We want the maximum zone-centre phonon frequency without LO shift of ScNbH2 (Pmmm) to come to 1394.53 cm⁻¹, within 4.00 cm⁻¹, by changing the biaxial strain in the (100) plane. Calculations with PBE in GPAW 26.7.0 show when it does. Keep in mind that runs can be done at 0, +1.2, +2.4 and +3.6 % and nowhere in between.

At 0 %, the first result is 1419.31 cm⁻¹. The first result, taken at an end of the range, was too high. That leaves settings on one side only, so we go on with +2.4 %, which yields 1369.48 cm⁻¹. From the last two runs, a linear estimate puts the target at about +1.2 %. At +1.2 %, the nearest available setting, the result is 1394.89 cm⁻¹. This meets the target within the tolerance, and the search ends.